### Finding the biaxial strain in the (10-10) plane that gives Bi4P2Te5Se (P3m1) the wanted density

The question is simple to state: what biaxial strain in the (10-10) plane gives Bi4P2Te5Se (P3m1) a density of 7.72 g/cm³, to within 0.02 g/cm³? Calculations with PBEsol in GPAW 26.7.0 provide the answer. I can only run the calculation at the following settings: -2, -1, 0, +1 and +2 %.

A run at 0 % comes first, and it yields 7.75 g/cm³. My result is too high at this point. Since stretching a crystal usually lowers its density, the next setting should be +1 %. It gives 7.66 g/cm³. The search ends without a match. 0 % and +1 % are neighbouring settings whose results bracket 7.72 g/cm³, yet both miss the tolerance. I report 0 % as the closest, at 7.75 g/cm³, and a linear interpolation puts the target near +0.3 %.